Searching crystals that contain magnesium for a target minimum direct gap

Among 15 crystals that contain magnesium, one is sought whose minimum direct gap is 3.384 eV within 0.100 eV. Calculations with r2SCAN in VASP are run on one candidate after another. Relaxation of the structures was done separately, with PBEsol. The table below gives the mean atomic mass of each candidate, which is known beforehand.

| candidate | structure | mean atomic mass (u) |
|---|---|---|
| MgZnO2 | Pc | 30.42 |
| MgNb2O6 | P2/c | 34.01 |
| MgTiB2O6 | R-3 | 18.98 |
| NaLaMg4P4 | P2/m | 38.30 |
| Mg2HfTiO6 | P4/mmm | 37.10 |
| MgSnO3 | R32 | 38.20 |
| MgO | Pm-3n | 20.15 |
| MgBeO2 | P3m1 | 16.33 |
| MgNb2O6 | P4_2/mnm | 34.01 |
| Mg3Te2Se | P-3m1 | 67.85 |
| MgZn2CdSe4 | Cm | 72.92 |
| Mg2CdHgTe4 | Cm | 109.00 |
| MgZnSe2 | Cm | 61.91 |
| CaMgZn4As4 | P2/m | 62.56 |
| NaLaMg4Bi4 | P2/m | 109.50 |

For crystals that contain magnesium, the mean atomic mass and the minimum direct gap have mostly moved in opposite directions in earlier results. So we pick candidates with that in mind.

Candidate one is MgZnSe2, which gives 2.468 eV. That is too low, so next is a crystal with a lower mean atomic mass. This is NaLaMg4P4, at 38.30 u, and it gives 1.300 eV. Against the rule of thumb, NaLaMg4P4 ends up further from the target. The mean atomic mass is not the only thing that matters here. Since the result is too low, we turn to MgTiB2O6, which has a lower mean atomic mass (18.98 u). It gives 3.377 eV. This is the crystal we were looking for, so the search stops here.